At which biaxial strain in the (11-20) plane does the mean nearest-neighbour distance of Ga2SbP (R3m) reach 2.4455 Å, within 0.0030 Å? I answer this question with PBE calculations in VASP. I can only run the calculation at the following settings: -3.6, -2.4, -1.2 and 0 %.

The first run, at 0 %, gives 2.4814 Å. My result is too high at this point. Since stretching a crystal usually moves its atoms apart, the next setting should be -2.4 %. It gives 2.4456 Å. This is within the tolerance, so the search ends here.